At which pressure does the minimum direct gap of InBSbP (R3m) reach 0.710 eV, within 0.009 eV? This section answers the question with PBEsol calculations in VASP. Keep in mind that the settings are fixed in advance. Only 0, 1.5, 3 and 6 GPa can be used.

The search begins with a run at 0 GPa, which gives 0.631 eV. The first run was made at an extreme setting, and the result was below the target. This leaves settings on one side only. We therefore try 3 GPa next and obtain 0.727 eV. The target is bracketed by the runs at 0 GPa and 3 GPa. A run at 1.5 GPa, in between, gives 0.682 eV. Since 1.5 GPa and 3 GPa are neighbours and their results bracket 0.710 eV without either being close enough, no setting satisfies the tolerance. We report 3 GPa as the closest, with 0.727 eV, and note that linear interpolation gives about 2.4 GPa for the target.